**Target shear modulus among crystals that contain silver**

Among 11 crystals that contain silver, I search for a shear modulus of 7.2 GPa within 0.8 GPa, using PBE in GPAW for one candidate after another.

For each candidate, the formation energy is available from earlier calculations:

| candidate | formation energy (eV/atom) |
|---|---|
| YInAg (I4mm) | −0.308 |
| NaAgS (Pnma) | −0.524 |
| KTaAg2S4 (I-42m) | −0.730 |
| AgAu (WC type) | −0.037 |
| CdAg (CsCl type) | −0.065 |
| Li2AgSb (Cmcm) | −0.423 |
| AlAg3 (Cu3Au type) | −0.056 |
| KIn2AgSe2 (P-3m1) | −0.509 |
| TaCo2Ag (P4/mmm) | 0.090 |
| Cs2CuAgO2 (C2/m) | −0.859 |
| VAg3 (Cu3Au type) | 0.326 |

Among crystals that contain silver, those with a higher formation energy have mostly shown a higher shear modulus in earlier results. I relied on this when selecting candidates.

The first candidate is Li2AgSb, with a shear modulus of 19.1 GPa. That is too high, so I take a crystal with a lower formation energy next: KIn2AgSe2, with −0.509 eV/atom. It gives 14.9 GPa. A linear estimate from the last two results points to a formation energy near −0.667 eV/atom. The closest remaining candidate is KTaAg2S4, at −0.730 eV/atom, which gives 7.0 GPa. It matches the target of 7.2 GPa, so the search ends with this crystal.